Calculations with PBE in the unnamed code locate the share of Si replaced by Sn at which the formation energy of Si2GeN4 (R3m) comes to -0.580 eV/atom, accepting a deviation of 0.040 eV/atom. We compute this quantity only at 0, 25, 50, 75 and 100 %.

A first calculation at 50 % gives -0.085 eV/atom.

Being too high, this result needs a second run to indicate the direction. At 75 %, we obtain 0.122 eV/atom.

The value departs further from the target, so the next run lies on the opposite side, at 25 %. It yields -0.250 eV/atom.

Moving further, to 0 %, gives -0.564 eV/atom, as the previous step went the right way but stopped short of the target.

With this value inside the tolerance around the target of -0.580 eV/atom, the search concludes.